**Identifying a crystal with the target effective hole mass among crystals of four elements**

Candidates from 9 crystals of four elements are calculated one by one with PBEsol in SIESTA 5.4.2 until one has an effective hole mass of 1.658 mₑ within 0.100 mₑ. Prior to these calculations, the structures were relaxed with r2SCAN.

Values of minimum direct gap for all candidates, taken from earlier calculations, are as follows.

| candidate | structure | minimum direct gap (eV) |
|---|---|---|
| BaZrAl2O6 | P4/mmm | 2.054 |
| MgZn7Se2S6 | P3m1 | 1.731 |
| Sc2AlGaN4 | I-4 | 2.796 |
| La2AlBiO6 | C2/m | 3.008 |
| YNbSi2O8 | I-4m2 | 2.679 |
| HfTiPb2O6 | P4/mmm | 1.655 |
| Sc2NbSbO8 | Cm | 3.388 |
| La2YSc3O9 | P3m1 | 3.110 |
| La2ScAlSe6 | Fm-3m | 0.791 |

Previous results for crystals of four elements link a larger minimum direct gap mostly to a larger effective hole mass, and the choice is based on this.

1. MgZn7Se2S6 comes first and gives 0.417 mₑ.
2. Too low. The next candidate has a larger minimum direct gap: BaZrAl2O6, at 2.054 eV, gives 0.787 mₑ.
3. A linear estimate from the last two results places the target at a minimum direct gap of about 2.814 eV. The closest remaining candidate is Sc2AlGaN4, at 2.796 eV, which gives 2.557 mₑ.
4. From the last two results, a straight line suggests a minimum direct gap of about 2.419 eV. YNbSi2O8, with 2.679 eV, is nearest among the rest and gives 2.404 mₑ.

The search stopped without a match. A minimum direct gap between 2.054 eV and 2.679 eV would be expected from the results and the guiding rule, but no candidate left to try falls in that range. The value closest to it was 2.404 mₑ, obtained for YNbSi2O8.